The task is to determine the pressure that brings the minimum direct gap of BN (P6_3/mmc) to 4.46 eV within 0.02 eV. All runs use HSE06@PBE in GPAW. Structural relaxation was done separately, with r2SCAN+rVV10, prior to these calculations. The set of permitted settings is 0, 1.5, 3 and 4.5 GPa. Runs outside this set are not possible.

The first run, at 0 GPa, gives 4.85 eV. The extreme setting used first gave a value above the target, so the search continues on one side only, with 1.5 GPa. The result is 4.70 eV. From a straight line through the two latest results, the target falls at roughly 3.9 GPa. The closest available setting is 4.5 GPa. It yields 4.46 eV. This is within tolerance of the target, and the search ends.